Goal: find which of 9 crystals of two elements comes to a band gap of 2.676 eV, within 0.100 eV. I ran LDA+U in the unnamed code, one candidate after another. From earlier calculations I have the volume per atom for every candidate:

```
candidate,structure,volume per atom (Å³)
TiSe2,P4_2/mnm,22.074
YGa3,Cu3Au type,18.015
NdGa3,Cu3Au type,19.147
NiO,R-3m,8.698
TiO2,P4_2/mnm,10.196
TiS2,P4_2/mnm,19.064
Cu2O,Pn-3m,12.495
Li2O,Pn-3m,11.252
Al4O5,Cmcm,9.969
```

Among crystals of two elements, a larger volume per atom has mostly gone with a smaller band gap in earlier results, so I let that guide which candidate to try. First candidate: YGa3, with 0.000 eV. Too low. I moved to NiO, whose volume per atom is smaller at 8.698 Å³, and got 2.660 eV. This is the crystal I was looking for, so the search ends here.